### Tuning the lattice parameter a of Al2CuSnS5 (P3m1) by pressure

For Al2CuSnS5 (P3m1), the aim is a lattice parameter a of 3.52 Å within 0.01 Å, reached by varying the pressure. The runs use rev-vdW-DF2 in Quantum ESPRESSO. Runs can be carried out at 0, 2, 4 and 8 GPa, and at no other setting.

The first run, at 0 GPa, gives 3.58 Å. It is known that pressure usually shortens the lattice parameters. As the result so far is too high, the search moves to 2 GPa, where the value is 3.55 Å. The last two runs, joined by a straight line, point to roughly 4.0 GPa. At 4 GPa, the closest setting that can be used, the result is 3.53 Å. This is within the tolerance, and the search ends after three runs.